Finding a crystal with a target effective hole mass among crystals of space group R3m

The aim is to find, among 12 crystals of space group R3m, one with an effective hole mass of 0.927 mₑ to within 0.030 mₑ. I compute the effective hole mass for one candidate at a time using r2SCAN+rVV10 in VASP.

From earlier calculations, I have the following values of band gap for the candidates.

```
candidate  band gap (eV)
Ga2TeSe              0.9
Zn3CdSeS3            2.0
MoS2                 1.0
W4TeS7               1.2
BiSbSe3              0.4
Sc2TeSe2             0.7
MoSe2                1.0
MoTe2                0.9
MgHgS2               0.7
GeSb2Te3S            0.4
HgSnS2               0.5
ScInN2               1.6
```

In earlier results for crystals of space group R3m, candidates with a larger band gap mostly showed a larger effective hole mass. I choose the next candidate accordingly.

A first calculation for MgHgS2 yields 0.593 mₑ.

With the result below the target, I move to W4TeS7, whose band gap of 1.2 eV is larger. The calculation gives 0.788 mₑ.

Following a straight line through the last two results, the target should lie near a band gap of 1.6 eV. The closest remaining candidate, ScInN2 at 1.6 eV, gives 0.920 mₑ.

The value agrees with 0.927 mₑ within the tolerance, so this crystal is the answer to the search.